revPBE+D3(BJ) calculations in VASP are run one candidate at a time to find which of 8 films with (11-20) faces has an ionisation energy of 5.248 eV, within 0.060 eV. Structures used here come from an earlier relaxation with PBEsol. The table below lists the band gap of each candidate, taken from earlier calculations.

<table>
<tr><th>candidate</th><th>crystal structure</th><th>film</th><th>band gap (eV)</th></tr>
<tr><td>Li2AlAuAs2(11-20)</td><td>R3m</td><td>8.5 Å</td><td>0.6</td></tr>
<tr><td>GaInP2(11-20)</td><td>P3m1</td><td>8.0 Å</td><td>1.7</td></tr>
<tr><td>KHgSb(11-20)</td><td>P6_3/mmc</td><td>7.2 Å</td><td>0.3</td></tr>
<tr><td>Al4SbAsP2(11-20)</td><td>R3m</td><td>10.0 Å</td><td>0.4</td></tr>
<tr><td>CaLiGaAs2(11-20)</td><td>P3m1</td><td>8.3 Å</td><td>0.7</td></tr>
<tr><td>AlAuTe2(11-20)</td><td>R3m</td><td>4.5 Å</td><td>2.0</td></tr>
<tr><td>GaInN2(11-20)</td><td>P3m1</td><td>10.1 Å</td><td>0.8</td></tr>
<tr><td>Ca2BrCl3(11-20)</td><td>P-6m2</td><td>11.8 Å</td><td>4.3</td></tr>
</table>

Earlier results for films with (11-20) faces show that those with a larger band gap mostly have a higher ionisation energy, and this guides the choice.

The search begins with KHgSb(11-20), which gives 3.733 eV. AlAuTe2(11-20) follows, as its band gap of 2.0 eV is larger and the last result was too low. The result is 5.370 eV. Drawing a straight line through the last two results points to a band gap of about 1.9 eV. GaInP2(11-20), with 1.7 eV, is nearest among those left and gives 5.338 eV. Using a straight line through the last two results, the target band gap is about 0.9 eV. Among the remaining candidates GaInN2(11-20) is closest, at 0.8 eV, and yields 5.211 eV. With the target of 5.248 eV met within the tolerance, this crystal is the one that was looked for.